**Target density for SrHfBi2Sb4 (P4/mmm): search over the pressure**

The aim is to find the pressure at which SrHfBi2Sb4 (P4/mmm) has a density of 8.86 g/cm³, to within 0.03 g/cm³. Calculations use PBE in CP2K. Calculations can be done at 0, 1, 2, 3 and 4 GPa only.

We start at 4 GPa. The result is 9.01 g/cm³. The value so far is too high. Since pressure raises the density, the next setting is 2 GPa. It gives 8.75 g/cm³. Drawing a straight line through the last two results gives about 2.8 GPa. At 3 GPa, the nearest setting, the result is 8.88 g/cm³. The result meets the target of 8.86 g/cm³ within the tolerance. The search ends after three runs.